Candidates are calculated one after another until one has a maximum zone-centre phonon frequency without LO shift of 450.3 cm⁻¹, within 10.0 cm⁻¹. The pool holds 8 crystals that contain tellurium. The method is BEEF-vdW in VASP. The candidates and their known mean atomic masses are listed below.

| candidate | structure | mean atomic mass (u) |
|---|---|---|
| Zr3Te5Se | R3 | 110.07 |
| VTe2 | P6_3/mmc | 102.05 |
| Mg2Al2Te2S3 | P-3m1 | 50.44 |
| SiTe2 | CdI2 type | 94.43 |
| ScAuTe2 | R-3m | 124.28 |
| Mg2Sc2Te2S3 | P-3m1 | 54.43 |
| MgSnPbTe3 | P3m1 | 122.17 |
| ZnTe | P6_422 | 96.49 |

The choice of candidate follows a rule for crystals that contain tellurium. In earlier results, a higher mean atomic mass mostly came with a lower maximum zone-centre phonon frequency without LO shift.

For Zr3Te5Se, the first candidate, the maximum zone-centre phonon frequency without LO shift is 213.3 cm⁻¹. The value is too low. The search moves to a lower mean atomic mass. For Mg2Sc2Te2S3, with 54.43 u, the result is 453.7 cm⁻¹. The crystal matches the target within the tolerance. No further candidates are needed.